For NiCu3 (R-3m), the biaxial strain in the (0001) plane is varied until the in-plane stress equals -2.39 GPa within 0.50 GPa. All runs use CHGNet 0.3.0 in the chgnet package. No settings other than -2, -1, +1 and +2 % are available for runs.

First, +2 % is tried, giving 4.69 GPa. The value so far is too high. Since more stretching needs more tensile stress, -1 % was run next. It gave -2.70 GPa. This is close enough to the target. The search was completed in two runs. Interpolation between runs puts exactly -2.39 GPa at about -0.87 %.